### Density across crystals of the CsCl type that contain cadmium: locating a wanted value

Among 8 crystals of the CsCl type that contain cadmium, we want one with a density of 6.46 g/cm³, give or take 0.20 g/cm³. The calculations use PET-MAD-S 1.6 in UPET and treat one candidate per run. To guide the choice, here is the mean atomic mass of every candidate, known before the search.

```json
[
  {"candidate": "ScCd", "mean atomic mass (u)": 78.7},
  {"candidate": "CdAg", "mean atomic mass (u)": 110.1},
  {"candidate": "CdCu", "mean atomic mass (u)": 88.0},
  {"candidate": "LaCd", "mean atomic mass (u)": 125.7},
  {"candidate": "CdAu", "mean atomic mass (u)": 154.7},
  {"candidate": "AlCd", "mean atomic mass (u)": 69.7},
  {"candidate": "CaCd", "mean atomic mass (u)": 76.2},
  {"candidate": "CdPd", "mean atomic mass (u)": 109.4}
]
```

To choose the next candidate, the workflow relies on earlier results for crystals of the CsCl type that contain cadmium: in these, a higher mean atomic mass mostly comes with a higher density. The search begins with CdAg, whose density is 9.75 g/cm³. The result is above the target. We move to a crystal with a lower mean atomic mass, ScCd at 78.7 u, and obtain 5.93 g/cm³. The linear estimate from the last two results is a mean atomic mass of about 83.1 u. We take CdCu, the nearest candidate left with 88.0 u, and obtain 9.30 g/cm³. After three runs, the workflow stops without finding a suitable crystal. The earlier results and the search rule point to a mean atomic mass between 78.7 u and 88.0 u. No candidate left to try lies in that interval, and the nearest value we obtained was 5.93 g/cm³, for ScCd.